Selecting one of the crystals of space group P3m1 that contain selenium by its elastic constant C11

Among 15 crystals of space group P3m1 that contain selenium, we look for one with an elastic constant C11 of 68.74 GPa ± 2.00 GPa. Candidates are calculated one by one with PET-OMat-S+D3(BJ) in UPET.

From earlier calculations, the candidates have the following formation energies:

```
candidate,formation energy (eV/atom)
Al5Ga3Te2Se3S3,-0.5613
Ga2In2TeSe3,-0.4150
MgZn2CdSe4,-0.7498
Mg3TeSeS,-1.1449
In8Te4Se3S,-0.3783
Zn2CdTe2Se,-0.4129
GeSn4Se5S5,-0.3935
Ga2TeSe,-0.4082
Zn2Hg2TeSe2S,-0.3413
ScInSe3,-1.0838
TiSn2Se5S,-0.6173
HfSeS,-1.5219
Zr4Se3S5,-1.5462
Cd2SeS,-0.6105
Zr2SeS3,-1.5886
```

The choice follows a trend from earlier results for crystals of space group P3m1 that contain selenium: where the formation energy is higher, the elastic constant C11 is mostly lower.

The first candidate is Ga2TeSe, with an elastic constant C11 of 78.72 GPa. This is too high, so the next candidate has a higher formation energy: Zn2Hg2TeSe2S, at -0.3413 eV/atom. It gives 68.59 GPa. This crystal is the match, and the search concludes.